Finding the biaxial strain in the (010) plane that gives LaYSiGeO7 (P1) a wanted minimum direct gap

For LaYSiGeO7 (P1), we look for the biaxial strain in the (010) plane that brings the minimum direct gap to 4.30 eV, within 0.01 eV. Each setting is calculated with PBEsol, using the unnamed plane-wave code. Only the following settings can be run: 0, +1.2, +2.4 and +3.6 %.

A first calculation at 0 % gives 4.33 eV.

Next run: +1.2 %, which gives 4.30 eV. It was chosen because the first run used a setting at one end of the range and gave too high a value, so all remaining candidates lie on one side. With this, the target 4.30 eV is met within the tolerance. The search is complete.